Calculations with PBE in VASP 6.6.1 were used to find the share of Zn replaced by Cd giving LiZnP (half-Heusler) a volume per atom of 19.13 Å³, within 0.20 Å³. No runs were possible between or beyond the listed settings, which were 0, 25, 50, 75 and 100 %.

The run at 75 % came first and gave 18.33 Å³.

The value was too low. With only one run, the direction was unknown, so a second run followed at 50 %, giving 17.49 Å³.

A linear estimate from the last two runs put the target at about 99 %. The run was made at 100 %, the nearest available, and gave 19.21 Å³.

This was close enough to 19.13 Å³, and the search was closed after three runs.